I used PBE in CP2K 2026.2 to find which of 11 point defects in crystals that contain zirconium reaches a defect formation energy of 1.64 eV. The tolerance was 0.30 eV, and each run covered one candidate.

I looked up the maximum shift of a host atom for each candidate in earlier calculations. The table below lists them.

```
candidate   crystal structure                                             defect  max. shift of a host atom (Å)
ZrHfO4                  P-4m2                       Zr vacancy, cell of 23 atoms                          0.351
ZrSiS                  P4/nmm                 S-on-Si antisite, cell of 24 atoms                          0.081
ZrTi2Pb3O9               Pmm2         Pb vacancy (site 1 of 2), cell of 29 atoms                          0.677
Zr2HfTiO8                 I-4  Hf-on-Zr antisite (4-fold site), cell of 24 atoms                          0.026
Ba2ZrHfO6               Fm-3m                Zr-on-Hf antisite, cell of 40 atoms                          0.019
BaZr2PbO6                Pmm2          O vacancy (2-fold site), cell of 29 atoms                          0.488
ZrHf2TiO8                Pmm2  Zr-on-Hf antisite (site 1 of 2), cell of 24 atoms                          0.031
ZrSO                   P4/nmm                  Li interstitial, cell of 25 atoms                          0.100
Zr3HfO8                  Immm          O vacancy (site 1 of 3), cell of 23 atoms                          0.073
ZrTi2GeO8                  Pm          O vacancy (site 4 of 8), cell of 23 atoms                          1.319
ZrHfN2                 P4/mmm                   N interstitial, cell of 33 atoms                          0.364
```

The choice was guided by earlier results for point defects in crystals that contain zirconium. In those, a larger maximum shift of a host atom mostly came with a higher defect formation energy.

1. I started with the Zr-on-Hf antisite in Ba2ZrHfO6, which gives 0.72 eV.
2. Too low, so I picked the Li interstitial in ZrSO, whose maximum shift of a host atom is larger at 0.100 Å. Its result is 1.73 eV.

So this is the crystal that meets 1.64 eV.